Which of 14 indium-doped crystals has a substitution energy of 0.80 eV, within 0.09 eV? To answer this, the substitution energy is computed with SevenNet-0, using SevenNet 0.13.0, for one candidate at a time. Values of the distance to the site's neighbours for the candidates are known from earlier calculations and are collected below.

| candidate | crystal structure | defect | mean distance to neighbours (Å) |
|---|---|---|---|
| Ru4Si3Ge | R3 | In-doped, cell of 32 atoms | 2.8411 |
| TaNbAl6 | C2/m | In-doped, cell of 48 atoms | 2.9047 |
| RhSn2 | I4/mcm | In-doped, cell of 24 atoms | 3.2580 |
| Si3Ge2 | R-3m | In-doped, cell of 30 atoms | 2.5854 |
| CaHg | CsCl type | In-doped, cell of 32 atoms | 3.3040 |
| Si5Sn3 | R3m | In-doped, cell of 32 atoms | 2.6456 |
| CdHgTeSe | P3m1 | In-doped, cell of 36 atoms | 2.7940 |
| SiSnC2 | P3m1 | In-doped, cell of 36 atoms | 2.1820 |
| AlGa2As3 | Imm2 | In-doped, cell of 30 atoms | 2.6328 |
| MgRh2O4 | spinel | In-doped, cell of 56 atoms | 2.1324 |
| BaCd11 | I4_1/amd | In-doped, cell of 24 atoms | 3.3134 |
| CdPb2SeS2 | P3m1 | In-doped, cell of 24 atoms | 2.8108 |
| Ge2SiN4 | Pm | In-doped, cell of 42 atoms | 2.0765 |
| Li4GaAu2Pb | R3m | In-doped, cell of 32 atoms | 3.0112 |

Earlier results for indium-doped crystals indicate that the distance to the site's neighbours and the substitution energy mostly move in opposite directions. Candidates with a larger distance to the site's neighbours are therefore expected to have a lower substitution energy. The calculation for In-doped Ge2SiN4, the first candidate, gives 2.27 eV. This is too high, so the next candidate should have a larger distance to the site's neighbours: In-doped CdHgTeSe, with 2.7940 Å. It gives -0.03 eV. A straight line through the last two results places the target at a distance to the site's neighbours of about 2.5351 Å. Of the remaining candidates, In-doped Si3Ge2 comes nearest, with 2.5854 Å, and it gives 0.66 eV. This is too low, so the next candidate should have a smaller distance to the site's neighbours: In-doped SiSnC2, with 2.1820 Å. It gives 0.81 eV. This is close enough to the target of 0.80 eV, and the search among the crystals ends here.